**Tuning the minimum direct gap of AuCl (single layer) by biaxial strain in its plane**

Here the biaxial strain in its plane is varied until the calculated minimum direct gap of AuCl (single layer) lies within 0.01 eV of 3.45 eV. All runs use HSE06 in VASP. These calculations start from structures relaxed in a preceding step with PBE. Calculations are limited to a fixed set of settings, namely -1, -0.5, 0, +0.5 and +1 %.

The search begins at +1 %, where the calculation gives 3.49 eV.

With the starting setting at the edge of what is available and its result above the target, the search can only proceed in one direction. It moves to 0 %, where the calculation returns 3.45 eV.

The result is within the tolerance, so the workflow accepts it and stops the search.